# Setting the mean nearest-neighbour distance of BaFe2AsP (I4mm) by biaxial strain in the (110) plane

Which biaxial strain in the (110) plane gives BaFe2AsP (I4mm) a mean nearest-neighbour distance of 2.453 Å? A deviation of up to 0.002 Å is accepted. The mean nearest-neighbour distance is calculated with PET-MAD-S 1.6 in UPET. The available settings are -3, -1.5, 0, +1.5 and +3 %. No others can be computed.

At 0 %, the result is 2.443 Å. So far the result is too low. We know that stretching a crystal usually moves its atoms apart. That points to +3 %, which gives 2.458 Å. Assuming a straight line through the last two runs, the target falls at about +2.0 %. The nearest setting, +1.5 %, gives 2.450 Å. Result of the search: no setting fits. 2.453 Å sits between the values for the neighbours +1.5 % and +3 %, and both are too far off. The nearer is +1.5 %, at 2.450 Å. Joining the two results by a straight line gives about +2.1 %.